**Selecting from crystals that contain silicon by Young's modulus**

Which of 11 crystals that contain silicon has a Young's modulus of 154.84 GPa, within 5.00 GPa? The search answers this by calculating one candidate at a time with SevenNet-l3i5 in SevenNet.

The table shows the volume per atom for each candidate. These values were obtained in earlier calculations.

\begin{tabular}{lrr}
\hline
candidate & structure & volume per atom (Å³) \\
\hline
Zn2Co2Ru2SiGe & P-4m2 & 12.63 \\
TiTaSi3Ge & C2 & 14.88 \\
SiGe & Imm2 & 21.97 \\
Si2Ge3SnN8 & Pm & 12.60 \\
Mg4SiGeO8 & P3m1 & 11.09 \\
Mn2SiGe & P2\_1 & 12.44 \\
ZrHfSiGeO8 & P2 & 10.36 \\
BaSc4Si3 & P4/mmm & 24.22 \\
NbSiC2 & R3m & 12.40 \\
ZrW3Si5 & Cm & 15.09 \\
Co2NiPtSi8 & R3m & 13.65 \\
\hline
\end{tabular}

The choice of candidates is guided by earlier results. For crystals that contain silicon, those with a larger volume per atom mostly have a lower Young's modulus. The first run is for Zn2Co2Ru2SiGe. It gives 68.81 GPa. The value is below the target. The next candidate should have a smaller volume per atom. ZrHfSiGeO8 has 10.36 Å³, and it gives 226.94 GPa. A linear estimate from the last two results gives a volume per atom of about 11.40 Å³. The closest remaining candidate is Mg4SiGeO8, with 11.09 Å³. Its result is 152.51 GPa. The tolerance is met. The search ends after three runs.